# Selecting one of the crystals of three elements by its effective hole mass

Target: an effective hole mass of 0.459 mₑ, within 0.009 mₑ, among 9 crystals of three elements. Method: r2SCAN+D3(BJ) in GPAW 26.7.0, one candidate per run. The geometries come from a prior relaxation with PBEsol, a method other than the one used for the properties. The table below summarises the band gap for each candidate, taken from earlier calculations.

```
candidate  structure  band gap (eV)
Al4AsP3        P-43m           1.62
GaAlP2         P-4m2           1.91
GaBP2           P3m1           0.54
LiAlTe2        I-42d           2.72
MgCd3S4        P-4m2           2.03
Ga3InP4        P-4m2           1.79
AlGa5P6         P3m1           1.87
ZnHgSe2         P3m1           0.36
Al3As2P        I-4m2           1.81
```

Among crystals of three elements, a larger band gap has mostly gone together with a larger effective hole mass in earlier results. The search uses this as a guide. Al4AsP3 is calculated first, and its effective hole mass is 0.336 mₑ. The value is too low, so the search turns to a larger band gap: LiAlTe2, at 2.72 eV, gives 0.457 mₑ. This crystal is the one that was looked for, so the search ends here.